We had 9 crystals that contain yttrium and wanted one with a band gap of 2.242 eV, give or take 0.090 eV. Each candidate took its own PBEsol calculation in GPAW, one after the other. Here is the formation energy for each candidate, as known from earlier calculations.

| candidate | formation energy (eV/atom) |
|---|---|
| Y2Fe3CoB4 (C222) | -0.5203 |
| YPt2Mo (Amm2) | -0.4550 |
| LaYScBiO6 (Pm) | -2.8273 |
| YSc2F9 (Cmmm) | -4.0003 |
| YZrTaV (Pmm2) | 0.4565 |
| YH2F (P4/mmm) | -1.5041 |
| YScAlN3 (Amm2) | -1.4887 |
| LaY2Al3O9 (Cm) | -3.1360 |
| YTiO3 (cubic perovskite) | -3.0644 |

Among crystals that contain yttrium, earlier results showed a higher formation energy mostly going with a smaller band gap, and that guided which candidate we picked. Our first calculation was for YPt2Mo and gave a band gap of 0.000 eV. To bring the value up, the next pick had a lower formation energy. It was YH2F, whose formation energy was -1.5041 eV/atom, and the result was 2.310 eV. That matched the target of 2.242 eV, and the search ended after two runs.